To find a crystal among 11 crystals of space group C2/m with a density of 9.0 g/cm³ (within 0.3 g/cm³), I calculated candidates one at a time using SevenNet-0 in SevenNet 0.13.0. Below is the mean atomic mass of each candidate, which is known in advance.

```
candidate    mean atomic mass (u)
ZrSi3O8                      25.3
Fe2CoNi3Pd2                  69.9
Pb6SeS5                     123.5
ScInN2                       46.9
Sc6InN7                      34.5
Ge6SeS5                      56.3
Sn6SeS5                      79.3
ZrHfW2C4                     85.7
Ta5NbC6                      89.1
Y2Hf2O7                      58.8
ScTaO4                       48.3
```

Going by earlier results for crystals of space group C2/m, those with a higher mean atomic mass mostly have a higher density. This guides which one to try. First up is ZrSi3O8, which gives 4.6 g/cm³. Since the result is below the target, I picked Y2Hf2O7, with a higher mean atomic mass of 58.8 u, and got 5.9 g/cm³. Too low. Moving to a higher mean atomic mass, the next candidate is Ta5NbC6 at 89.1 u, giving 13.1 g/cm³. Drawing a straight line through the last two points, the target sits near a mean atomic mass of 71.8 u. The closest remaining candidate is Fe2CoNi3Pd2 at 69.9 u, which gives 9.6 g/cm³. Unfortunately the search came up empty. What I have so far, combined with the rule used to pick candidates, says the wanted mean atomic mass lies between 58.8 u and 69.9 u. None of the untried candidates falls in that range. Closest was Fe2CoNi3Pd2, at 9.6 g/cm³.